Selection of crystals that contain arsenic by band gap

Which of 14 crystals that contain arsenic has a band gap of 1.251 eV, within 0.100 eV? The band gap is calculated for one candidate at a time with HSE06@PBE in GPAW. The calculations use structures relaxed earlier with r2SCAN. The mean atomic mass of each candidate is already known:

| candidate | mean atomic mass (u) |
|---|---|
| Na2SnAs2 (Ibam) | 62.9 |
| B6AsN5 (Cm) | 17.5 |
| Al4Ga2As3P3 (Pm) | 47.1 |
| Al4Ga2Sb5As (Cm) | 77.6 |
| In5AsP4 (Cm) | 77.3 |
| CaBe2As2 (P-3m1) | 41.6 |
| AlGa3As3P (Cm) | 61.5 |
| CaCd2As2 (P-3m1) | 82.9 |
| Ga3AsP2 (Cm) | 57.7 |
| SrZn2As2 (P-3m1) | 73.6 |
| Al4SbAs3 (P-43m) | 56.8 |
| KAsCO (R3m) | 35.5 |
| Ga3InAs4 (P-43m) | 78.0 |
| CsRbAl2As2O7 (Imm2) | 41.1 |

The choice is guided by earlier results for crystals that contain arsenic, in which the band gap is mostly smaller where the mean atomic mass is higher. The first candidate, KAsCO, gives a band gap of 3.638 eV. Too high, so the search turns to a higher mean atomic mass, choosing In5AsP4 (77.3 u), which gives 0.996 eV. A straight line through the last two results puts the target at a mean atomic mass of about 73.3 u. Of those left, SrZn2As2 comes nearest (73.6 u) and gives 1.008 eV. To raise the result, Na2SnAs2, with a lower mean atomic mass of 62.9 u, is calculated next: 1.304 eV. This meets the target of 1.251 eV within the tolerance, so the crystal is the one looked for.